Using PBE0@PBE in GPAW, we searched for the thickness of a film with (110) faces that brings the band gap of NaC (I4_1/acd) to 5.49 eV, with a tolerance of 0.02 eV. The geometries entering these calculations come from an earlier relaxation with PBEsol. Only the settings 4.7, 7.1, 9.5 and 11.8 Å were available for runs, and no values between them have been computed.

The search opened with a run at 7.1 Å, which gave 5.32 eV. As the value fell short of the target and one point could not show the way, we added a run at 9.5 Å, which returned 5.31 eV. The last step went the wrong way, so we moved to the other side, to 4.7 Å, which gave 5.50 eV. Since this is within the tolerance, the search was complete.